Among 11 crystals of space group I4_1/a that contain oxygen, we searched for one with a minimum optical phonon frequency of 155.9 cm⁻¹, within 4.0 cm⁻¹, calculating the minimum optical phonon frequency with PET-OMAD-S in UPET for one candidate at a time.

Earlier calculations had provided the bulk modulus for every candidate, as summarised in the following table.

```
candidate  bulk modulus (GPa)
YAsO4                     150
SnSiO4                    199
VPO4                      201
ZrGeO4                    218
NaIO4                      28
ZrHfO4                    182
CaWO4                      82
BaWO4                      60
BiVO4                     131
WPbO4                      70
BiAsO4                    132
```

For crystals of space group I4_1/a that contain oxygen, earlier results indicated that the minimum optical phonon frequency was mostly higher when the bulk modulus was higher. The choice of candidates followed this trend. The calculation for BiAsO4, the first candidate, yielded 80.2 cm⁻¹. Since the value fell short of the target, the next candidate was chosen with a higher bulk modulus. The calculation for ZrGeO4 (218 GPa) yielded 158.4 cm⁻¹. The result met the target of 155.9 cm⁻¹ within the tolerance, and this crystal was taken as the one sought.